## Search over strain along [001] under uniaxial stress for a target volume per atom in TiWO4 (Cmmm)

The question is at which strain along [001] under uniaxial stress the volume per atom of TiWO4 (Cmmm) reaches 10.83 Å³, within 0.01 Å³. Calculations with PET-MAD-S 1.6 in UPET answer it. Runs are available only at 0, +1, +2 and +3 %.

Run one is at 0 % and gives 10.78 Å³.

So far the result is too low. Because stretching a crystal usually gives it more volume, the search moved to +2 %. That run gave 10.87 Å³.

A linear estimate from the last two runs puts the target near +1.1 %. The closest setting is +1 %, which gives 10.83 Å³.

This value lies close enough to the target of 10.83 Å³. The search is complete.